**Search over pressure for a target lattice parameter a in HfTi2Si3 (Cmmm)**

For HfTi2Si3 (Cmmm), we look for the pressure that gives a lattice parameter a of 3.6413 Å within 0.0030 Å, using PET-OMat-S calculations in UPET 0.3.1. Runs are possible only at 0, 4, 8 and 12 GPa, and the search therefore stays within this set.

Starting at 0 GPa, we find 3.6895 Å. The current value is too high. Since pressure usually shortens the lattice parameters, the search moves to 8 GPa, which gives 3.6410 Å. The value falls within the tolerance. We stop the search. Between the runs, linear interpolation puts the exact value of 3.6413 Å near 7.95 GPa.